### Searching crystals of four elements for a wanted maximum zone-centre phonon frequency without LO shift

The question is which of 10 crystals of four elements has a maximum zone-centre phonon frequency without LO shift of 599 cm⁻¹, within 20 cm⁻¹. The maximum zone-centre phonon frequency without LO shift is calculated for one candidate at a time with MACE-MPA-0+D3(BJ) in MACE 0.3.16. Earlier calculations already give the volume per atom for every candidate. These values are collected in the following table.

| candidate | volume per atom (Å³) |
|---|---|
| Cu2HgSiSe4 (I-4) | 22.489 |
| Ga4TeSeS2 (Cm) | 24.236 |
| Al2B3PN4 (Imm2) | 8.703 |
| LaAl2BiO6 (P-3m1) | 13.128 |
| BiSb3Te4Se2 (Cm) | 30.480 |
| Ba3HfTi2O9 (Cmmm) | 13.450 |
| Al4Ga4PN7 (Cm) | 11.952 |
| ScTiTaO6 (P4_2nm) | 11.493 |
| BaSrZr2O6 (Imm2) | 14.660 |
| BaCaCu4O4 (I-4m2) | 14.856 |

For crystals of four elements, those whose volume per atom is larger have mostly had a maximum zone-centre phonon frequency without LO shift that is lower, according to earlier results. That guides which candidate comes next. Starting with Al4Ga4PN7, the maximum zone-centre phonon frequency without LO shift is 742 cm⁻¹. That is too high, so the next candidate should have a larger volume per atom: BaCaCu4O4, with 14.856 Å³. It gives 596 cm⁻¹. The search is complete after two runs, since this crystal is the one that was looked for.